**Finding a specified minimum direct gap among crystals that contain caesium**

Aim of this experiment: find, among 9 crystals that contain caesium, one with a minimum direct gap of 3.17 eV (tolerance 0.10 eV). Method: revPBE in PySCF 2.15.1, one candidate after the other. We took the crystal structures from an earlier relaxation with PBEsol. We already know the mean atomic mass of all candidates, as listed here.

\begin{tabular}{lr}
\hline
candidate & mean atomic mass (u) \\
\hline
Cs2GeCl6 (Fm-3m) & 61.2 \\
CsGeI3 (cubic perovskite) & 117.2 \\
CsCl (CsCl type) & 84.2 \\
CsGeI3 (R3m) & 117.2 \\
Cs2PdC2 (P-3m1) & 79.3 \\
CsPbI3 (cubic perovskite) & 144.2 \\
CsGeCl3 (R3m) & 62.4 \\
CsGeBr3 (R3m) & 89.1 \\
CsLaMoO5 (P4/nmm) & 56.0 \\
\hline
\end{tabular}

Earlier results for crystals that contain caesium show that those with a higher mean atomic mass mostly have a smaller minimum direct gap. This guides the choice of the next candidate.

The first calculation, for CsGeI3 (R3m), gives 0.40 eV. We are below the target and go to a lower mean atomic mass: the calculation for CsGeCl3, with a mean atomic mass of 62.4 u, yields 1.17 eV. Too low. The next candidate should have a lower mean atomic mass, so we take CsLaMoO5, whose mean atomic mass is 56.0 u. Result: 3.13 eV. This crystal is therefore the one we were looking for, and the search ends after three runs.